Of 9 crystals that contain caesium, one was sought with a band gap of 6.29 eV, within 0.20 eV. The band gap was calculated candidate by candidate, using HSE06@PBE in GPAW. Structures used here came from an earlier relaxation with PBE. The mean atomic mass of each candidate was already known:

```
candidate   structure  mean atomic mass (u)
Cs2ClF           R-3m                    80
CsBiP2Se6        P2_1                    88
CsPbCl3        I4/mcm                    89
Cs2Se            Pnma                   115
Cs2CdPbCl6     P4/mmm                    80
CsTlSnF6         P3m1                    63
Cs2GePbBr6       I4/m                   103
Cs3IO        P6_3/mmc                   108
Cs6InAs3       P2_1/m                   114
```

Previous results for crystals that contain caesium had shown that the band gap was mostly smaller where the mean atomic mass was higher. This was used to pick candidates.

1. The first crystal calculated was Cs6InAs3, with a result of 1.16 eV.
2. To bring the value up toward the target, a lower mean atomic mass was tried: Cs2ClF, at 80 u, which gave 6.27 eV.

That matched the target of 6.29 eV within the tolerance, and the search among crystals stopped here.